Here we search for the biaxial strain in its plane at which the ionisation energy of Bi2S3 (single layer) equals 6.68 eV to within 0.01 eV, using WC in PySCF. Before these calculations, all structures were relaxed with r2SCAN. We can only run the calculation at -2, -1, 0, +1 and +2 %.

At -2 %, the first run gives 6.58 eV. A first run at the outermost setting gave a value that was too low. The only way to go from there is toward the other end, so we tried -1 % next and got 6.61 eV.

From a straight line through the two latest points, the target should lie near +1.3 %. At +1 %, the nearest available setting, we get 6.68 eV. This meets the target of 6.68 eV within the tolerance, so no further runs are needed.

Below is the full list of runs described so far, in the order in which they were made.

```
strain (%)  ionisation energy (eV)
-2                            6.58
-1                            6.61
1                             6.68
```